Question: which of these 12 crystals that contain germanium reaches a minimum direct gap of 5.073 eV, within 0.200 eV? We answer it with r2SCAN in VASP 6.6.1, one candidate per run. We did not relax the structures with the same method. The relaxation was done before, with LDA.

The table below lists the known mean atomic mass of each candidate.

```
candidate	mean atomic mass (u)
LuTaGe2O6 (Fm-3m)	60
Si3GeO8 (C2/m)	24
Hf2GeN4 (P2_1/m)	69
HfGeSn2O8 (Cmm2)	51
Sc2TiGeO6 (R3)	31
Zn4Si3GeAs8 (P-4)	64
MgGe2O4 (Imma)	33
Ge2SnTe2Se (P3m1)	100
ZrGeO4 (I-4m2)	38
Ge5Te4S (Cm)	91
Si5GeN8 (Pm)	23
Mg2GeSnO6 (R3)	34
```

For crystals that contain germanium, earlier results show that a higher mean atomic mass mostly goes with a smaller minimum direct gap. We use this to pick the next candidate.

For Ge5Te4S, the first candidate, the minimum direct gap is 0.373 eV.

The value is below the target. So the next crystal should have a lower mean atomic mass. Si5GeN8 has 23 u, and it gives 4.969 eV.

With 4.969 eV, Si5GeN8 meets the target. In total we made two runs.